The biaxial strain in the (001) plane required for the density of Cu3PS4 (Pm) to reach 4.442 g/cm³, within a tolerance of 0.007 g/cm³, is located by a series of LDA runs in CP2K 2026.2. Only the settings -1.6, -0.8, 0, +0.8 and +1.6 % were accessible to the calculations.

The first run, at 0 %, gives 4.367 g/cm³.

−1.6 % was tried next, because the value so far was too low and stretching a crystal usually lowers its density. It gave 4.441 g/cm³. With this value, the target of 4.442 g/cm³ is reached within the tolerance after two runs, and the search was stopped.